## A crystal with a chosen maximum atomic spin moment among sheets that contain manganese

The task is to find which of 13 sheets that contain manganese has a maximum atomic spin moment of 1.6 μB, within 0.1 μB. The maximum atomic spin moment is calculated for one candidate at a time, with PBEsol in VASP. For each candidate, the density of states near the Fermi level is known from previous calculations. The table collects these values.

```
candidate,DOS within 0.2 eV of the Fermi level (states/eV per atom)
VMn2SbS5,0.53
MnGeP2Te6,0.55
MnFeTe2,0.62
MnS,0.69
MnPSe3,0.41
VMn2SbSe5,0.52
Mn2GeO2,0.49
MnTe,0.68
ZrMnPTe2,0.51
MnBrO,0.36
Mn2FeO6,0.61
MnPTe3,0.74
Mn2P2Te3S3,0.37
```

Earlier results for sheets that contain manganese show a trend. Those with a higher density of states near the Fermi level mostly have a smaller maximum atomic spin moment. This guides the choice. The rule applies only to sheets that contain manganese. First candidate: Mn2P2Te3S3. The calculation gives 3.9 μB. That is too high. The next candidate has a higher density of states near the Fermi level. It is MnFeTe2, with a density of states near the Fermi level of 0.62 states/eV per atom. It gives 2.1 μB. Linear estimate: the target lies at a density of states near the Fermi level of about 0.69 states/eV per atom. Among those left, MnS is closest, with 0.69 states/eV per atom. It gives 1.2 μB. A straight line through the last two results puts the target at a density of states near the Fermi level of about 0.66 states/eV per atom. Of the remaining candidates, MnTe comes nearest, at 0.68 states/eV per atom. It gives 1.6 μB. The match is found. The search ends here, after four runs.